## Target band gap for La2O3 (P-3m1) and the biaxial strain in the (11-20) plane that yields it

Question: at which biaxial strain in the (11-20) plane does the band gap of La2O3 (P-3m1) reach 3.735 eV, within 0.010 eV? Calculations with PBEsol in the unnamed plane-wave code answer it. Runs are available only at -4.5, -3, -1.5 and 0 %.

At 0 %, the first run gives 3.771 eV. Since the first value was too high and came from an end setting, the search can only move one way. It moves to -3 %, which gives 3.630 eV. The target lies between the results at -3 % and 0 %. So the next run is at -1.5 %, between them. It gives 3.715 eV. Result: no setting found. The target, 3.735 eV, sits between the values for the neighbouring settings -1.5 % and 0 %. -1.5 % is nearest with 3.715 eV. A linear estimate places 3.735 eV at about -1.0 %.